I wanted to find which of 9 crystals of space group Pm has a formation energy of 0.36 eV/atom, within 0.04 eV/atom, calculating the formation energy for one candidate at a time with revTPSS in VASP. I start from the volume per atom of the candidates, which earlier calculations have already determined. The values are listed below.

```
candidate     volume per atom (Å³)
HfTa2NbV2C4                 12.111
Al3InSbAsP2                 24.500
Pt2Ir2SiGe3                 15.410
Ge8Pb3C                     24.770
Mg2ZnCdS2O2                 17.178
Ni2Pt2SiGe3                 14.296
Al2In2SbAsP2                25.782
AlIn3SbAsP2                 27.246
Si3Ge4C                     18.729
```

Earlier results for crystals of space group Pm link the two properties: a larger volume per atom mostly means a higher formation energy. I pick the candidate accordingly. I began with Pt2Ir2SiGe3, whose formation energy I calculated as −0.55 eV/atom. To bring the value up, I picked Ge8Pb3C, with a larger volume per atom (24.770 Å³), and got 0.37 eV/atom. That matches the target of 0.36 eV/atom within the tolerance, so this is the crystal I was after.